At which pressure does the lattice parameter a of ZnO (wurtzite) reach 3.2048 Å, within 0.0020 Å? I answer this with PBEsol calculations in VASP 6.6.1. Runs are available at 0, 2.5, 5 and 7.5 GPa and at no other setting.

Starting at 0 GPa, I obtain 3.2374 Å. The current result is too high. I use the fact that pressure usually shortens the lattice parameters to choose the side, and run 2.5 GPa. The result is 3.2201 Å. Drawing a straight line through the last two results, I expect the target near 4.7 GPa. I run the closest available setting, 5 GPa, and get 3.2035 Å. That is within the tolerance, which ends the search.